For LaClO (P4/nmm), which pressure brings the volume per atom to 19.5 Å³, within 0.1 Å³? We calculate it with PET-MAD-S 1.6, using UPET. The available runs are at 0, 1.5, 3 and 4.5 GPa only.

The first run, at 4.5 GPa, gives 18.5 Å³. We are too low at the moment. We know that pressure lowers the volume per atom. That points to 3 GPa, which gives 18.8 Å³.

A straight line through the last two runs reaches the target at about -0.5 GPa. The nearest available setting is 0 GPa, and it gives 19.5 Å³. The result matches 19.5 Å³ within the tolerance, which ends the search after three runs.